### The volume per atom of Zr2CrMo5N8 (P2/m) as a function of pressure

At which pressure does the volume per atom of Zr2CrMo5N8 (P2/m) reach 10.26 Å³, within 0.02 Å³? We answer this with MACE-MPA-0 calculations in MACE 0.3.16. Only the settings 0, 3, 6 and 9 GPa are available for runs.

At 0 GPa, the first calculation yields 10.48 Å³. The value so far is too high. Since pressure lowers the volume per atom, the next run uses 6 GPa. It gives 10.29 Å³. The last step went the right way but not far enough. The next run, at 9 GPa, gives 10.20 Å³. The search ends without a setting inside the tolerance. The results for 6 GPa and 9 GPa, which are neighbours, enclose the target of 10.26 Å³. Of these, 6 GPa comes closest with 10.29 Å³. Drawing a straight line between them gives about 7.0 GPa for the target.